At which biaxial strain in the (001) plane does the mean nearest-neighbour distance of TiWO4 (I-4m2) reach 1.9441 Å, within 0.0040 Å? Calculations with PBE in Quantum ESPRESSO 7.5 answer this. Calculations can be run only at the settings -2, -1, 0, +1 and +2 %, so the answer has to be taken from among these values.

The first run, at 0 %, gives 1.9655 Å. It is known that stretching a crystal usually moves its atoms apart. As the value obtained so far is too high, the search moves to -2 %, and the result there is 1.9262 Å. The last two results, joined by a straight line, reach the target at about -1.1 %. A run at -1 %, the nearest setting, gives 1.9457 Å. The result lies within the tolerance, and the search stops here.